Locating the share of B replaced by Ga that yields a desired lattice parameter a for BN (zinc blende)

This section locates the share of B replaced by Ga at which the calculated lattice parameter a of BN (zinc blende) equals 3.8666 Å, within 0.0400 Å. All runs use PBEsol in VASP. Runs can be carried out only at 0, 25, 75 and 100 %, with no intermediate settings.

The search begins at 100 %, with a result of 4.4966 Å. The first run used a setting at one end of the available range and gave a value above the target, so only settings on one side remain. The next run, at 25 %, gives 3.8489 Å. The search is complete after two runs, since this value matches the target within the tolerance.